Which biaxial strain in the (10-10) plane gives Mg3ZnO4 (R-3m) a mean nearest-neighbour distance of 2.104 Å, within 0.002 Å, is the question here, and calculations with PET-OMat-S+D3(BJ) in UPET settle it. Runs are available at -2.25, -1.5, -0.75 and 0 % and at no other settings.

We begin at 0 % and obtain 2.109 Å. The current result is too high, and stretching a crystal usually moves its atoms apart. The next run therefore uses -1.5 % and yields 2.085 Å.

With the target enclosed by -1.5 % and 0 %, the search moves to -0.75 % in between and finds 2.097 Å. The neighbouring settings -0.75 % and 0 % give results on either side of 2.104 Å, but neither falls within the tolerance. The closer of the two is 0 %, with 2.109 Å. A straight line between the two results reaches the target at about -0.31 %.